# Volume per atom of CdH2O2 (P-3m1) as a function of strain along [0001] under uniaxial stress

We seek the strain along [0001] under uniaxial stress at which CdH2O2 (P-3m1) has a volume per atom of 9.740 Å³, to within 0.005 Å³. The volume per atom is calculated with r2SCAN+D3(BJ)-ATM using the unnamed plane-wave code. Consider only -1.5, -1, -0.5 and 0 %, since runs at any other setting are not possible here.

The run at 0 % returns 9.806 Å³.

The value so far is too high. Since stretching a crystal usually gives it more volume, the next setting is −1 %. It gives 9.738 Å³.

The value is accepted. In total, two runs were made.

Interpolated between the runs, the setting for exactly 9.740 Å³ is about −0.971 %.